## Finding a chosen effective hole mass in one of the crystals of space group Cm

Candidates: 11 crystals of space group Cm. Wanted: an effective hole mass of 2.545 mₑ, tolerance 0.100 mₑ. The effective hole mass is computed candidate by candidate with r2SCAN in VASP.

Earlier calculations give the minimum direct gap for every candidate. These values are listed here.

```json
[
  {"candidate": "AlGaInAs3", "minimum direct gap (eV)": 1.04},
  {"candidate": "Sc3AlIn3N7", "minimum direct gap (eV)": 1.76},
  {"candidate": "Cd2HgSeS2", "minimum direct gap (eV)": 0.70},
  {"candidate": "Y2ScAlN4", "minimum direct gap (eV)": 1.62},
  {"candidate": "Cd5SeS4", "minimum direct gap (eV)": 1.36},
  {"candidate": "CaMg2CdO4", "minimum direct gap (eV)": 2.43},
  {"candidate": "Ga2Cd3SnO8", "minimum direct gap (eV)": 0.62},
  {"candidate": "ScGe2SbTe5", "minimum direct gap (eV)": 0.47},
  {"candidate": "In4As3P", "minimum direct gap (eV)": 0.34},
  {"candidate": "Nb2SnPb3O9", "minimum direct gap (eV)": 1.83},
  {"candidate": "AlGaInSb3", "minimum direct gap (eV)": 0.67}
]
```

The search relies on earlier results for crystals of space group Cm. In these, the effective hole mass is mostly larger where the minimum direct gap is larger.

1. First: Cd2HgSeS2. Result: 0.202 mₑ.
2. Too low. So the next pick has a larger minimum direct gap. Nb2SnPb3O9, with 1.83 eV, gives 2.639 mₑ.

This crystal fits. The search is complete after two runs.